The question here is which of the 10 crystals that contain hafnium comes to an effective electron mass of 0.70 mₑ, to within 0.04 mₑ. Calculations are done one candidate at a time, with SCAN in VASP. Geometry relaxation was done separately with PBEsol, and the resulting structures were used as they stood.

The table below lists the band gap of each candidate, taken from earlier calculations.

```json
[
  {"candidate": "HfO2", "structure": "P2_1/c", "band gap (eV)": 4.49},
  {"candidate": "HfGe3O8", "structure": "P2", "band gap (eV)": 3.23},
  {"candidate": "HfTiPb2O6", "structure": "R3m", "band gap (eV)": 2.98},
  {"candidate": "HfTiSnPbO6", "structure": "F-43m", "band gap (eV)": 2.45},
  {"candidate": "Sr2HfPbO6", "structure": "Pmm2", "band gap (eV)": 1.24},
  {"candidate": "Zr3HfO8", "structure": "P2", "band gap (eV)": 4.91},
  {"candidate": "ZrHf3O8", "structure": "Amm2", "band gap (eV)": 4.93},
  {"candidate": "ZrHf3S8", "structure": "Amm2", "band gap (eV)": 0.97},
  {"candidate": "ZrHf2Sn3N8", "structure": "C2/m", "band gap (eV)": 0.49},
  {"candidate": "Zr2HfTiPb4O12", "structure": "Amm2", "band gap (eV)": 2.59}
]
```

Among crystals that contain hafnium, a larger band gap has mostly gone with a larger effective electron mass in earlier results. The search used this as a guide.

1. Zr2HfTiPb4O12 is calculated first and gives 0.32 mₑ.
2. As the result falls short of the target, the next candidate has a larger band gap. HfGe3O8 (3.23 eV) yields 0.34 mₑ.
3. With the result too low, the next choice is HfO2, which has a larger band gap (4.49 eV). The calculation gives 1.30 mₑ.

The search was closed at this point. Its rule, together with the values found so far, narrows the band gap of the crystal sought to between 3.23 eV and 4.49 eV. None of the candidates still untried lies within that range, and the closest result remains HfGe3O8's, at 0.34 mₑ.